### Adjusting biaxial strain in the (001) plane to reach a chosen strain normal to the plane in InBi3Se3S3 (R3m)

The question addressed is which biaxial strain in the (001) plane gives InBi3Se3S3 (R3m) a strain normal to the plane of -1.0 % to within 0.2 %. The answer comes from a series of PET-MAD-S 1.6+D3(BJ) calculations in UPET 0.3.1. No runs can be made between the listed settings, which are -2, -1, +1 and +2 %.

The search begins at -1 %, where the calculation gives 0.9 %. The latest result is too high. The next setting is taken from the side indicated by the fact that a crystal that is stretched in a plane usually gets thinner across it, so the search proceeds to +2 %, where the value is -2.0 %. From the last two points, a linear estimate places the target at roughly +1.0 %. The run at +1 %, the closest setting on offer, returns -1.0 %. The run at +1 % gives -1.0 %, which meets the target of -1.0 %. In total, three runs were needed.

For reference, the runs described so far are listed below in the order in which they were performed.

```
strain (%)  normal strain (%)
-1                        0.9
2                        -2.0
1                        -1.0
```